The biaxial strain in the (001) plane at which the density of CuPb2TeO6 (I4/m) equals 9.030 g/cm³, to within 0.007 g/cm³, is found by calculations in the unnamed plane-wave code with r2SCAN+rVV10. Only the following settings are available for calculation: -1, 0, +1 and +2 %.

At 0 %, the first run yields 9.117 g/cm³. The value so far is too high. Since stretching a crystal usually lowers its density, the next run uses +2 %. It gives 9.029 g/cm³. This meets the target 9.030 g/cm³ within the tolerance. The search ends, having taken two runs. Interpolation places exactly 9.030 g/cm³ at roughly +1.98 %.